Sought: the strain along [010] under uniaxial stress at which MoPb2O5 (C2/m) has a minimum direct gap of 4.232 eV, within 0.004 eV. Calculations with HSE06@PBE in GPAW 26.7.0. Crystal structures relaxed with r2SCAN before these calculations. Runs are possible only at -2, -1, 0, +1 and +2 %.

The first run, at 0 %, gives 4.269 eV. The result is too high, but a single run does not give the direction. At +1 %: 4.290 eV. A straight line through the last two results points to about -1.8 %. The nearest setting, -2 %, gives 4.231 eV. With 4.231 eV at -2 %, the target of 4.232 eV is met after three runs.

The table lists every run in the order performed.

| strain (%) | minimum direct gap (eV) |
|---|---|
| 0 | 4.269 |
| 1 | 4.290 |
| -2 | 4.231 |